**ScAl2GaO6 (P-3m1): search over strain along [0001] under uniaxial stress for a target minimum direct gap**

I want to find the strain along [0001] under uniaxial stress at which the minimum direct gap of ScAl2GaO6 (P-3m1) reaches 3.349 eV, within 0.005 eV, using LDA calculations in CP2K. All geometries come from an earlier relaxation with r2SCAN. I can only run the calculations at -3, -1.5, 0, +1.5 and +3 %.

The first run, at 0 %, gives 3.372 eV. That is too high, and one run does not tell me which way to go, so I made a second run at +1.5 %. It gives 3.348 eV. Good enough: the result is within tolerance, and I made two runs in total. Exactly 3.349 eV would come at about +1.44 %, interpolating between runs.